**Search over share of O replaced by Ge for a target lattice parameter b of Ta2O5 (Pmmn)**

A search was made for the share of O replaced by Ge that brought the lattice parameter b of Ta2O5 (Pmmn) to 14.6262 Å, within 0.0800 Å, using calculations with r2SCAN in the unnamed code. Runs were possible only at the following settings: 0, 2.5, 5 and 10 %.

At 5 %, the initial calculation yielded 13.9235 Å. This was lower than the target. A single result did not show in which direction to move, so the calculation was repeated at 10 %, which gave 14.6771 Å. This met the target of 14.6262 Å within the tolerance, and no further runs were made. From interpolation between the results, the value of 14.6262 Å itself would be obtained at roughly 9.66 %.